For KBr (rock salt), the question is at which biaxial strain in the (111) plane the volume per atom reaches 34.427 Å³, within 0.040 Å³. Calculations with PBEsol in VASP 6.6.1 answer it one run at a time. The calculations can only be carried out at a fixed set of settings, namely -2.4, -1.6, -0.8 and 0 %.

Starting at 0 %, the calculation returns 35.232 Å³. It is known that stretching a crystal usually gives it more volume. Because the result obtained so far is too high, the next run uses −0.8 %, and it yields 34.972 Å³. Drawing a straight line through the two most recent results points to about −2.48 %. We take the closest setting, −2.4 %, and get 34.426 Å³. This is close enough to the target of 34.427 Å³, so the search stops after three runs.